# Tuning the volume per atom of Al6CuRu2 (C2/m) through the pressure

At which pressure does the volume per atom of Al6CuRu2 (C2/m) come to 14.01 Å³, within 0.05 Å³? This is determined here by calculations with optB88-vdW, carried out in CP2K. Only the settings 0, 2.5, 5 and 10 GPa were available for the runs.

At 0 GPa, the first calculation gives a value of 14.28 Å³.

At this point the result is too high. It is known that pressure lowers the volume per atom. This points the search toward 2.5 GPa, where the value is 14.02 Å³.

The result lies within the tolerance, and the search is complete after two runs.